Which share of Zn replaced by Cd brings the band gap of ZnS (wurtzite) to 1.07 eV, within 0.04 eV, can be answered with LDA calculations in CP2K, and that is what was done here. We can run the calculation at 0, 33.3, 66.7, 83.3 and 100 % and at no other setting.

The first run, at 0 %, gives 2.12 eV. The first run used the setting at the very end of the range, and its result was too high, so the search continued with the settings on the only side left, beginning with 33.3 %. It gave 1.60 eV. A straight line through the last two runs reaches the target at about 67 %. The nearest available setting is 66.7 %, which gives 1.21 eV. Following a linear estimate based on the last two runs, the target lies near 79 %. The nearest available choice, 83.3 %, gives 1.04 eV. The run at 83.3 % gives 1.04 eV, which satisfies the target, and the search ends after four runs.